This section searches 16 crystals that contain lithium for one with a band gap of 1.286 eV. A deviation of 0.100 eV is allowed. Each candidate is calculated separately with LDA in GPAW. The crystal structures had been relaxed with PBEsol before these calculations. The mean atomic mass does not need to be calculated. The table lists it for every candidate.

```
candidate,mean atomic mass (u)
Li2AgPb (F-43m),82.2
LiRhO2 (R-3m),35.5
Li2NbBiO6 (R3),41.2
NaLiTa2O6 (Fm-3m),48.8
LiSiBS4 (I-4),24.9
Li6CoBi2 (P-62m),57.6
NaLiO2 (P4/mmm),15.5
Li2TiF6 (P4_2/mnm),19.5
NaLiC2 (Imm2),13.5
Li2PCN (I4mm),14.2
LiNO3 (R-3c),13.8
LiAuIr2O6 (R3),68.4
LiO (C2/m),11.5
Li2Ga2TeO3 (C2),41.1
Ca4Li2ZnCd (R-3m),44.0
LiO (Pnma),11.5
```

Among crystals that contain lithium, a higher mean atomic mass mostly goes with a smaller band gap. This is known from earlier results. It helps us choose the next candidate.

I started with LiO (C2/m). The calculation gives 2.562 eV.

Since the value is too high, the search moves to a higher mean atomic mass. The next candidate is LiRhO2, with 35.5 u. It gives 1.314 eV.

The result lies within the tolerance. This crystal is the answer, found after two runs.